Screening crystals that contain gallium by minimum direct gap

Among 12 crystals that contain gallium, we look for one with a minimum direct gap of 1.643 eV, to within 0.100 eV. Each candidate is calculated in turn, with PBEsol in VASP 6.6.1. For reference, these are the formation energies of the candidates from earlier calculations.

```
candidate,structure,formation energy (eV/atom)
AlGa3InN5,Cm,-0.2895
GaInN2,Pna2_1,-0.3146
Al3Ga3WO12,R3,-2.3765
ScGaIn2N4,P-42m,-0.5534
Al3Ga2As4P,R3m,-0.4086
Y2Al2GaN5,R3m,-1.1257
ScGaAsP,P3m1,-0.5568
GaB3P2N2,P3m1,-0.3494
Ga2Cu2TeS3,C2,-0.4857
TaGaO4,I4_1/amd,-2.4387
AlGa2In2N5,R-3m,-0.2151
Sc2GaN3,Immm,-1.3996
```

For crystals that contain gallium, earlier results suggest a simple rule: a higher formation energy mostly means a smaller minimum direct gap. We follow it here.

The first candidate is GaB3P2N2, and its minimum direct gap comes out as 0.531 eV. Since the result is below the target, we pick Sc2GaN3, with a lower formation energy of -1.3996 eV/atom. Result: 1.641 eV. This crystal meets the target, and we stop after two runs.